## Setting the transverse strain of AlGaIn2Sb4 (Pmm2) by adjusting the strain along [010] under uniaxial stress

The aim is to find the strain along [010] under uniaxial stress at which the transverse strain of AlGaIn2Sb4 (Pmm2) equals -0.347 % to within 0.080 %. I use r2SCAN calculations carried out with VASP 6.6.1. Calculations were feasible at -3, -1.5, +1.5 and +3 % and at no other setting.

A first calculation at -1.5 % results in 0.379 %. At this point my result was too high. It is known that a crystal that is stretched in one direction usually shrinks across it, so the next setting I chose was +1.5 %, and it yielded -0.387 %. This matches the target of -0.347 % within the tolerance, so I stopped the search after two runs. I estimate by interpolation between the runs that -0.347 % exactly is reached at about +1.34 %.